This study addressed the strain along [0001] under uniaxial stress required for a transverse strain of 0.222 % in BaTiO3 (R3m), within 0.040 %. The transverse strain was calculated with PBEsol using GPAW 26.7.0. Only the settings -3, -1.5, +1.5 and +3 % were available for the calculations.

A first calculation was performed at +1.5 % and yielded -0.169 %. It is known that a crystal that is stretched in one direction usually shrinks across it. As the current value was too low, -1.5 % was tried next and yielded 0.207 %. With this value within the tolerance, the search ended.